Which of 9 crystals of three elements has a band gap of 5.1 eV, within 0.2 eV? Candidates are calculated one after another with AM05 in Quantum ESPRESSO 7.5. Structures relaxed beforehand with r2SCAN were used.

Each candidate is listed below together with its known mean atomic mass.

| candidate | mean atomic mass (u) |
|---|---|
| Ba5SeS4 (C2/m) | 89 |
| HfWSi (Ima2) | 130 |
| La2Si2O7 (P2_1/m) | 41 |
| NbWC2 (Pmm2) | 75 |
| LaAlO3 (cubic perovskite) | 43 |
| ZrNbN2 (C2/m) | 53 |
| Zr3HfO8 (P1) | 48 |
| HfGeO4 (R-3m) | 53 |
| GeSnPb (Imm2) | 133 |

In choosing among the candidates, use is made of the observation that, for crystals of three elements, a higher mean atomic mass mostly goes with a smaller band gap.

1. A band gap of 1.6 eV is obtained for HfGeO4, the first candidate.
2. Too low. A lower mean atomic mass is chosen next, that of LaAlO3 (43 u), which yields 3.4 eV.
3. This is too low, so a crystal with a lower mean atomic mass is taken next: La2Si2O7, with 41 u. It gives 5.0 eV.

This crystal is therefore the one that was sought, and the search ends.